Search for a target band gap in a set of crystals with the wurtzite structure

The aim is to find, among 12 crystals with the wurtzite structure, a crystal whose band gap is 4.1 eV to within 0.2 eV. Candidates are calculated one after another using r2SCAN+rVV10 in VASP. The structures used here are those obtained from an earlier relaxation with PBEsol. Known values of mean atomic mass for the candidates are listed in the following table.

```
candidate	mean atomic mass (u)
HgTe	164
CdSe	96
MgO	20
WN	99
BP	21
NbN	53
BN	12
MgTe	76
LiBr	43
GaN	42
SiGe	50
ZnS	49
```

Earlier results for crystals with the wurtzite structure show that those with a higher mean atomic mass mostly have a smaller band gap. This relation guides the choice of the next candidate.

SiGe is calculated first. Its band gap is 0.6 eV.

The value lies below the target. Moving to a lower mean atomic mass, the next choice is BN (mean atomic mass: 12 u), with the result 5.7 eV.

A linear estimate places the target at a mean atomic mass of about 24 u. The closest remaining choice, BP with 21 u, returns 1.1 eV.

Being too low, the last result points to a lower mean atomic mass. MgO, with 20 u, is calculated next and gives 4.1 eV.

Since the value is sufficiently close to the target of 4.1 eV, this is the crystal that was being looked for. The search required four runs.